Question: at which biaxial strain in the (100) plane does the volume per atom of CoNiCu (Imm2) reach 11.480 Å³, within 0.030 Å³? I answer it with EAM calculations in LAMMPS 22 Jul 2025. Runs are possible at -1.5, 0, +1.5 and +3 % only, so I have to work with those points.

Starting point: 0 %, giving 11.259 Å³. The value so far is too low. Since stretching a crystal usually gives it more volume, I moved to +1.5 %, which gives 11.488 Å³. That is inside the tolerance, and I need no further runs. For exactly 11.480 Å³, interpolation between the runs gives a setting of about +1.45 %.